The question is at which biaxial strain in the (001) plane the strain normal to the plane of BaO2 (I4/mmm) reaches -0.59 %, within 0.10 %. Calculations with PBEsol in GPAW answer it. Calculations are available only at -2.4, -1.2, +1.2 and +2.4 %, so the answer must be chosen from these settings.

The search begins at +2.4 % with a value of -1.09 %.

Because a crystal that is stretched in a plane usually gets thinner across it, a value that is too low calls for a move to +1.2 %. That setting gives -0.55 %.

The result is within the tolerance, which ends the search after two runs.